This search covers 10 germanium-doped crystals. It seeks a substitution energy of 6.783 eV (tolerance 0.200 eV) and calculates it with PBEsol in VASP for one candidate at a time. Earlier calculations give the following change in volume per atom for the candidates.

| candidate | crystal structure | defect | change in volume (%) |
|---|---|---|---|
| CsBi2 | cubic Laves | Ge-doped, cell of 24 atoms | −1.790 |
| MnCo2Si | Heusler | Ge-doped, cell of 32 atoms | 0.640 |
| Cu2HgSnS4 | I-42m | Ge-doped, cell of 32 atoms | −1.688 |
| CoSi2 | I4/mmm | Ge-doped, +1% biaxial strain in the (001) plane, cell of 24 atoms | 0.610 |
| AlInCu2O4 | R-3m | Ge-doped, cell of 32 atoms | 2.559 |
| C | diamond | Ge-doped, cell of 54 atoms | 3.671 |
| Al2Ga3As2P3 | Cm | Ge-doped, cell of 30 atoms | 0.337 |
| Al4CuRu | R-3m | Ge-doped, cell of 24 atoms | −0.334 |
| LiGaPdCl6 | P-31c | Ge-doped, cell of 36 atoms | 0.727 |
| ScTaSi2O8 | I-4m2 | Ge-doped, cell of 36 atoms | 1.370 |

The choice is guided by earlier results for germanium-doped crystals: where the change in volume per atom is larger, the substitution energy is mostly higher as well.

The first candidate is Ge-doped Al4CuRu. Its substitution energy comes out at −0.031 eV. Too low, so next is Ge-doped C, with its larger change in volume per atom (3.671 %). It comes out at 6.713 eV. The match to 6.783 eV identifies this crystal as the one sought. Two runs were made in all.